Searching crystals of space group I4/mmm for a specified density

The aim is to identify, among 10 crystals of space group I4/mmm, a crystal whose density is 6.61 g/cm³ within 0.10 g/cm³. Candidates are calculated sequentially with vdW-DF-cx, using VASP 6.6.1. The candidates and their known mean atomic mass are listed below.

\begin{tabular}{lr}
\hline
candidate & mean atomic mass (u) \\
\hline
Sc2InN3 & 41.1 \\
Sc2AlN3 & 26.5 \\
LaPd2As2 & 100.3 \\
Cu3Ge & 65.8 \\
BaMn2Pb2 & 132.3 \\
BaMn2Sn2 & 96.9 \\
Cu3Sn & 77.3 \\
ScCu3 & 58.9 \\
Al2NiRu & 53.4 \\
LaPd2P2 & 82.7 \\
\hline
\end{tabular}

Among crystals of space group I4/mmm, a higher mean atomic mass has in earlier results mostly gone with a higher density, and the choice is made accordingly.

1. The first candidate is BaMn2Pb2, with a calculated density of 8.39 g/cm³.
2. As the result lies above the target, BaMn2Sn2 is chosen next for its lower mean atomic mass of 96.9 u. It yields 6.57 g/cm³.

The value is within the tolerance of the target, so this is the crystal that was looked for, and two runs were needed.